Target: a maximum zone-centre phonon frequency without LO shift of 447 cm⁻¹, within 20 cm⁻¹. Candidates: 16 crystals with the wurtzite structure. Method: LDA in VASP, one candidate per run. The table lists the bulk modulus for each candidate, taken from earlier calculations.

| candidate | bulk modulus (GPa) |
|---|---|
| ZnO | 162.14 |
| ZnS | 85.92 |
| AlP | 89.61 |
| CdSe | 57.82 |
| GeSn | 57.18 |
| MgS | 61.88 |
| BP | 175.20 |
| SiSn | 64.77 |
| CdS | 67.92 |
| InAs | 60.15 |
| HgTe | 46.57 |
| InP | 70.96 |
| AlN | 211.03 |
| ZnTe | 54.96 |
| GaN | 203.46 |
| MgTe | 38.82 |

For crystals with the wurtzite structure, earlier results show bulk modulus and maximum zone-centre phonon frequency without LO shift mostly rising together. A higher bulk modulus therefore points to a higher maximum zone-centre phonon frequency without LO shift.

For GaN, the first candidate, the maximum zone-centre phonon frequency without LO shift comes out as 698 cm⁻¹. This is too high, so the next candidate has a lower bulk modulus: ZnO, at 162.14 GPa. It gives 555 cm⁻¹. Above the target. Next is AlP, whose bulk modulus is lower at 89.61 GPa, giving 438 cm⁻¹. This is the crystal the search was looking for.